### A wanted volume per atom for Sc2ZnSi (P4/mmm), reached by changing the pressure

At which pressure does the volume per atom of Sc2ZnSi (P4/mmm) come to 16.25 Å³? The tolerance is 0.04 Å³. Runs are done with LDA in SIESTA. The choice is limited to 0, 1.5, 3, 4.5 and 6 GPa. Runs at other settings are not possible.

Run 1, at 0 GPa: 16.92 Å³. The value so far is too high. It is known that pressure lowers the volume per atom. So the next setting is 3 GPa. It gives 16.45 Å³. By a straight line through the last two results, the target lies near 4.3 GPa. 4.5 GPa is the closest setting available. It yields 16.24 Å³. The value is within the tolerance. The target was 16.25 Å³. Runs made: three runs.